# Which of the crystals that contain lithium has the desired mean nearest-neighbour distance

Which of 8 crystals that contain lithium has a mean nearest-neighbour distance of 2.69 Å, within 0.03 Å? To answer this, r2SCAN+rVV10 calculations are run in VASP on one candidate after another. For all candidates the mean atomic mass is available in advance, as shown below.

```
candidate	structure	mean atomic mass (u)
LiIn2Pt	Heusler	108
CaLi2GeO4	I-42m	24
Li2VSbO6	R-3	28
LiAl2Pt	Heusler	64
LiCuO2	C2/m	26
LiGa2Pt	Heusler	85
LiTlGeF6	F-43m	44
Li3Ni3RuO8	R-3m	28
```

The choice was guided by a trend seen in earlier results for crystals that contain lithium, namely that a higher mean atomic mass mostly comes with a larger mean nearest-neighbour distance.

The search begins with Li2VSbO6, for which the calculation gives 1.90 Å. Since the result lies below the target, the next candidate should have a higher mean atomic mass. This is LiGa2Pt, with 85 u, and its calculation gives 2.64 Å. This is too low, so a crystal with a higher mean atomic mass is tried next: LiIn2Pt, whose mean atomic mass is 108 u. It gives 2.83 Å. Within the three runs that were made, no crystal reached the target. The remaining window for the mean atomic mass, bounded by 85 u below and 108 u above, follows from the results and from the rule that directed the search, and none of the untried candidates lies inside it. The nearest value obtained was that of LiGa2Pt, 2.64 Å.